The question was which of 12 crystals of space group P4/mmm has a minimum direct gap of 1.449 eV, within 0.100 eV. I calculated the minimum direct gap one candidate at a time with PBEsol in CP2K 2026.2. I have listed the formation energy for every candidate below, as known from earlier calculations.

```
candidate,formation energy (eV/atom)
ZrTiGe2O6,-2.119
RbLaSn2O6,-2.003
Cs2SnPbCl6,-1.551
BaHfAl2O6,-2.956
Sr2ZrHfO6,-3.417
SrMgS2,-1.635
ZrAl2PbO6,-2.615
RbNaMg2F6,-3.174
NaLaZr2O6,-3.217
Cs2SnPbI6,-1.180
KYHf2O6,-3.328
Cs2SnPbBr6,-1.440
```

Earlier results for crystals of space group P4/mmm show that those with a higher formation energy mostly have a smaller minimum direct gap, so I used that to guide the choice. Starting with Sr2ZrHfO6, I got a minimum direct gap of 3.725 eV. Too high, so I picked ZrTiGe2O6, whose formation energy of -2.119 eV/atom is higher. Its result was 1.468 eV. This one fits, and the search ended after two runs.